Using FLEUR with LDA (VWN), the Fermi velocity is calculated for one candidate at a time, to find which of 8 crystals of space group P4mm has a value of 5.4 ×10⁵ m/s, within 0.1 ×10⁵ m/s. The crystal structures used here had been relaxed beforehand with a different method, rev-vdW-DF2.

For every candidate, the mean atomic mass is already available, as shown below.

```
candidate,mean atomic mass (u)
Cr2TeSe,77.6
CdSnSe2,97.3
CdSnS2,73.8
CdPbSe2,119.4
ZnPbS2,84.2
ZnSnS2,62.1
Mn2TeSe,79.1
ZnSnTe2,109.8
```

For crystals of space group P4mm, previous calculations suggest that a higher mean atomic mass usually goes together with a higher Fermi velocity. The search made use of this trend.

The first candidate is ZnSnS2, and its Fermi velocity comes out as 4.3 ×10⁵ m/s.

This is too low, so the next candidate has a higher mean atomic mass: Cr2TeSe, with 77.6 u. It gives 2.0 ×10⁵ m/s.

Against the rule of thumb, Cr2TeSe gives a value further from the target. So the mean atomic mass is only a rough guide, and more candidates are tried. Since the result is below the target, a crystal with a higher mean atomic mass is chosen next. This is CdPbSe2, whose mean atomic mass is 119.4 u, and it gives 5.4 ×10⁵ m/s.

The result is within the tolerance, which means this crystal is the answer, found after three runs.